Selecting from crystals that contain cobalt by mean nearest-neighbour distance

Sought among 16 crystals that contain cobalt: a mean nearest-neighbour distance of 2.4942 Å, within 0.0300 Å. Candidates are calculated one at a time with LDA in VASP 6.6.1.

Mean atomic mass, already known, for each candidate:

| candidate | structure | mean atomic mass (u) |
|---|---|---|
| CoNi6Pt7 | C2/m | 126.9 |
| CoGeTe2 | C2/m | 96.7 |
| CoWSi | P3_112 | 90.3 |
| CoNiB2 | Amm2 | 34.8 |
| ScCoTeSe | P3m1 | 77.6 |
| CoNi2PdGe4 | Pm | 71.7 |
| ScHfInCo2 | Cmmm | 91.2 |
| VCoS4 | Cmmm | 39.7 |
| Co2Si | antifluorite | 48.7 |
| CoNi2Si6 | I4/mmm | 38.3 |
| CaCo2O4 | Pnma | 31.7 |
| CoNi4Si10 | R-3m | 38.3 |
| Co2RuSi | Heusler | 61.8 |
| Co3Ni2Si10 | R-3m | 38.3 |
| CoP | NiAs type | 45.0 |
| ZnCo2Au | C2/m | 95.1 |

The search is guided by earlier results for crystals that contain cobalt: where the mean atomic mass is higher, the mean nearest-neighbour distance is mostly larger as well. For CoNi2Si6, the first candidate, mean nearest-neighbour distance is 2.2900 Å. Since the result falls short, the next pick has a higher mean atomic mass: Co2RuSi at 61.8 u, yielding 2.4445 Å. A straight line through the last two results gives a mean atomic mass of about 69.4 u. The nearest candidate left, CoNi2PdGe4 with 71.7 u, gives 2.3329 Å. Against the rule of thumb, the result for CoNi2PdGe4 moved away from the target. Mean atomic mass alone does not decide it. Search continues. Since the target is undershot, the next candidate is ZnCo2Au, whose mean atomic mass is higher at 95.1 u, and it returns 2.5033 Å. Done after four runs: ZnCo2Au reaches 2.5033 Å.